**Screening sheets that contain fluorine by minimum direct gap**

Here, 8 sheets that contain fluorine are candidates. One of them should have a minimum direct gap of 4.02 eV, within 0.07 eV. The candidates are calculated one by one with rev-vdW-DF2, using Quantum ESPRESSO 7.5.

Values of mean nearest-neighbour distance from earlier calculations are available for all candidates. They are shown here.

| candidate | form | mean nearest-neighbour distance (Å) |
|---|---|---|
| ZrSnF6 | 2 layers | 2.088 |
| BaSnF4 | single layer | 2.342 |
| WO2F2 | 3 layers | 1.818 |
| BaSn2PbF8 | 2 layers | 2.278 |
| SrBiS2F | single layer | 2.564 |
| PbBrF | 2 layers | 2.760 |
| TlF | 2 layers | 2.463 |
| TlGeF3 | single layer | 2.066 |

Earlier results for sheets that contain fluorine show that those with a larger mean nearest-neighbour distance mostly have a smaller minimum direct gap. This is used to guide the choice.

First, PbBrF is calculated. The result is 2.74 eV. The result is too low. A smaller mean nearest-neighbour distance is therefore sought. TlF is chosen (2.463 Å), and it gives 3.27 eV. The last two results are joined by a straight line. It meets the target near a mean nearest-neighbour distance of 2.043 Å. So TlGeF3 is taken, at 2.066 Å, and gives 4.37 eV. The target is placed at a mean nearest-neighbour distance of about 2.192 Å by a straight line. The nearest candidate left is BaSn2PbF8, with 2.278 Å. It gives 3.97 eV. The crystal sought has therefore been found.